CoNi7 (Fm-3m): density against biaxial strain in the (001) plane

Exercise: at which biaxial strain in the (001) plane does the density of CoNi7 (Fm-3m) reach 9.534 g/cm³, within 0.006 g/cm³? We answer this with PBEsol calculations in VASP. Consider only -1.5, -1, -0.5 and 0 %, since runs at any other setting are not possible here.

We begin at 0 % and obtain 9.404 g/cm³. The current result is too low. It is known that stretching a crystal usually lowers its density. The search therefore moves to -0.5 %, which gives 9.444 g/cm³. A linear estimate based on the last two runs gives about -1.62 %. At -1.5 %, the nearest available setting, the result is 9.532 g/cm³. This lies within the tolerance, and the search ends.